## Search over biaxial strain in the (10-10) plane for a specified band gap of NaNbS2 (P6_3/mmc)

The aim is to establish, by PBEsol calculations in FLEUR MaX-R8.1, the biaxial strain in the (10-10) plane at which the band gap of NaNbS2 (P6_3/mmc) equals 0.51 eV to within 0.01 eV. The crystal structures were relaxed beforehand with PBE. For this study, calculations are possible at -3, -1.5, 0, +1.5 and +3 % and at no other setting.

At 0 % the result is 0.57 eV. The result exceeds the target, but one run cannot show the trend. A second run at -1.5 % gives 0.60 eV. Drawing a straight line through the two most recent results puts the target near +3.0 %. At +3 %, the closest available setting, the result is 0.44 eV. The last two runs, joined by a straight line, point to about +1.0 %. The run at +1.5 %, the nearest available, gives 0.51 eV. The result is within tolerance of the target of 0.51 eV, and the search closes here.